The question was which of 12 crystals that contain boron would reach a maximum zone-centre phonon frequency without LO shift of 594.5 cm⁻¹, to within 30.0 cm⁻¹. To answer it, the maximum zone-centre phonon frequency without LO shift was calculated for one candidate after another with r2SCAN, using the unnamed code. For each candidate, the mean nearest-neighbour distance was known from earlier calculations. The values were as follows.

| candidate | mean nearest-neighbour distance (Å) |
|---|---|
| Zr2BC (P-3m1) | 2.3933 |
| AlB3As4 (P-43m) | 2.1620 |
| AlBO3 (R-3c) | 1.4869 |
| InBAsP (Pmm2) | 2.2146 |
| Zr2RuB (P6_3/mmc) | 2.4912 |
| Sc3AlBN5 (Cm) | 1.8693 |
| Al3BN4 (Cmc2_1) | 1.7307 |
| ZrB (rock salt) | 2.4557 |
| Ga7BAs8 (Pm) | 2.3334 |
| NbB2 (P6/mmm) | 2.0081 |
| YAlBN3 (P3m1) | 1.7866 |
| ScAlBN3 (P3m1) | 1.7618 |

Since earlier results for crystals that contain boron mostly paired a larger mean nearest-neighbour distance with a lower maximum zone-centre phonon frequency without LO shift, this was used to decide which candidate to try.

The first candidate was Al3BN4, with a calculated maximum zone-centre phonon frequency without LO shift of 877.3 cm⁻¹. This was too high, so a crystal with a larger mean nearest-neighbour distance was chosen next: NbB2, whose mean nearest-neighbour distance was 2.0081 Å. It gave 797.4 cm⁻¹. To bring the value down, a candidate with a larger mean nearest-neighbour distance was needed. The choice was InBAsP, at 2.2146 Å, and its result was 613.1 cm⁻¹. This matched the target of 594.5 cm⁻¹, and the search was stopped.